We seek the strain along [001] under uniaxial stress at which the density of GeO2 (rutile) reaches 6.189 g/cm³ within 0.005 g/cm³, using calculations with rigid-ion Morse in LAMMPS. Calculations are available only at -3.6, -2.4, -1.2 and 0 %.

Starting at 0 %, the result is 6.158 g/cm³. -2.4 % is chosen next because the value is too low and stretching a crystal usually lowers its density. It gives 6.218 g/cm³. A straight line through the last two runs reaches the target at about -1.2 %. The nearest available setting, -1.2 %, gives 6.188 g/cm³. This meets the target within tolerance, which ends the search.